A search over crystals of space group Cm that contain sulfur for a target band gap

The search runs over 14 crystals of space group Cm that contain sulfur. The target band gap is 0.97 eV, within 0.06 eV. One candidate at a time gets a PBEsol calculation in VASP. Earlier calculations already give the formation energy for each candidate. The table shows them.

| candidate | formation energy (eV/atom) |
|---|---|
| Mg5PbTeSe4S | -0.98 |
| CoNiGeS4 | -0.40 |
| Na2MgSnSe3S | -0.85 |
| Mg4Zn2CdHgS8 | -1.00 |
| Au2HgSnSe3S | -0.11 |
| Mg3Zn6Cd3Se4S8 | -0.84 |
| Li4Nb4SO7 | -2.32 |
| Cd4Te3S | -0.41 |
| ZnCd3SeS3 | -0.63 |
| CoNiSnS4 | -0.41 |
| Mg3Pb3Se2S4 | -0.91 |
| Mg3Cd3Se2S4 | -0.94 |
| CoNiSiS4 | -0.53 |
| CaMg2CdS4 | -1.31 |

For crystals of space group Cm that contain sulfur, a higher formation energy mostly goes with a smaller band gap. That is what earlier results show. So it guides which candidate we pick.

We start with Mg3Zn6Cd3Se4S8. The result is 1.38 eV. The value is above the target. Next comes a crystal with a higher formation energy: CoNiSiS4, at -0.53 eV/atom. Its result is 0.00 eV. That is too low. So we want a crystal whose formation energy is lower. We take ZnCd3SeS3, with a formation energy of -0.63 eV/atom. It gives 0.96 eV. This meets 0.97 eV within the tolerance. So the search has found its crystal.